I searched 11 crystals of four elements for one with a longitudinal speed of sound of 2.973 km/s, allowing 0.200 km/s either way. The longitudinal speed of sound of each candidate came from a separate PET-OMAD-S calculation in UPET.

Here is the volume per atom of each candidate, taken from earlier calculations:

```
candidate     structure  volume per atom (Å³)
Al2Ga2InAs5         R3m                  23.9
Y9Sc2InN12         C2/m                  13.6
Na4Mg3ZnAs4       I-42m                  22.1
Zn2Cd4Te3Se3       P3m1                  29.1
Mg4Te2SeS           R3m                  28.6
Zn3BeSeS3          P3m1                  18.7
Zn6Te2SeS3         P31m                  22.5
Hf3WSi5Ge3           P2                  15.7
Cs4SnPbCl12      P4/mmm                  31.2
SrCa3Br2N2           Pm                  20.8
Sc4GaInN6            Cm                  11.1
```

Among crystals of four elements, a larger volume per atom has mostly gone with a lower longitudinal speed of sound in earlier results. I used that to guide the choice.

The search begins with Na4Mg3ZnAs4. Its longitudinal speed of sound is 4.263 km/s.

The value is too high. Going to a larger volume per atom leads to Mg4Te2SeS at 28.6 Å³, which gives 4.182 km/s.

Too high, so the next choice is a crystal whose volume per atom is larger. That is Cs4SnPbCl12, at 31.2 Å³, and it comes out at 2.170 km/s.

Drawing a straight line through the last two points, the target should lie near a volume per atom of 30.2 Å³. The closest remaining candidate is Zn2Cd4Te3Se3 at 29.1 Å³, which gives 3.464 km/s.

So the search ends here with no hit. It is worth seeing how that conclusion is reached. The results and the guiding rule together say the wanted crystal should have a volume per atom between 29.1 Å³ and 31.2 Å³, and when I checked the candidates we had not run yet, none of them fell between those values. The closest result was Zn2Cd4Te3Se3's, at 3.464 km/s.